Problem: which of 12 crystals that contain barium has a maximum zone-centre phonon frequency without LO shift of 701 cm⁻¹, within 20 cm⁻¹? We calculate the maximum zone-centre phonon frequency without LO shift one candidate at a time, with PBEsol in the unnamed plane-wave code. Before starting, we collect the volume per atom of each candidate. These results come from earlier calculations and appear in the table below.

| candidate | volume per atom (Å³) |
|---|---|
| BaZrN2 (P4/nmm) | 17.8 |
| Ba2HfPbO6 (I4/m) | 14.9 |
| BaTiAl2O6 (R32) | 10.7 |
| BaCd2As2 (P-3m1) | 26.6 |
| BaNiS3 (P6_3/mmc) | 20.5 |
| BaNa2SiTe4 (I-42m) | 33.8 |
| Ba2SnO4 (I4/mmm) | 16.2 |
| BaLa2HfO6 (P4/mmm) | 16.8 |
| Ba2ZrTaO6 (Fm-3m) | 14.0 |
| BaSO3 (P2_1/m) | 16.0 |
| BaTiS4 (C2/c) | 26.7 |
| Ba2HfTiO6 (Amm2) | 13.7 |

We can use a trend found in earlier results for crystals that contain barium. In these crystals, the maximum zone-centre phonon frequency without LO shift is mostly lower where the volume per atom is larger. That guides our choice.

1. We start with BaTiS4. The calculation gives 501 cm⁻¹.
2. That value is too low. A smaller volume per atom should help, so we try BaNiS3 (20.5 Å³). The result is 360 cm⁻¹.
3. With BaNiS3, the search took a step backwards. The volume per atom is evidently not the only influence. We keep searching. We are below the target. We therefore move to a smaller volume per atom. The candidate Ba2HfTiO6 has 13.7 Å³ and gives 714 cm⁻¹.

The value matches the target within the tolerance. This crystal is the one sought, found after three runs.